**Picking a crystal from crystals of space group C2/m that contain phosphorus to match a set minimum direct gap**

Question: which of these 10 crystals of space group C2/m that contain phosphorus reaches a minimum direct gap of 0.668 eV, within 0.100 eV? I answer it by calculating candidates one by one with PBEsol in VASP 6.6.1.

I start from the volumes per atom found in earlier calculations, listed here for each candidate.

```
candidate,volume per atom (Å³)
Ba4Cu2P3Cl3,28.545
Ba4P2ClF,31.598
Ga2AsP,21.545
CdP2O6,10.144
Bi4PIO4,19.263
VPO5,11.820
InPOF5,14.143
Ru3OsP8,14.364
BaGeP2O8,13.067
K4CuAgP2,26.384
```

I choose using a trend from earlier results for crystals of space group C2/m that contain phosphorus: where the volume per atom is larger, the minimum direct gap is mostly smaller.

I start with CdP2O6, whose minimum direct gap comes out as 3.375 eV.

Too high. I move to a larger volume per atom and choose Ga2AsP (21.545 Å³), which gives 0.631 eV.

This crystal meets the requirement, and the search ends.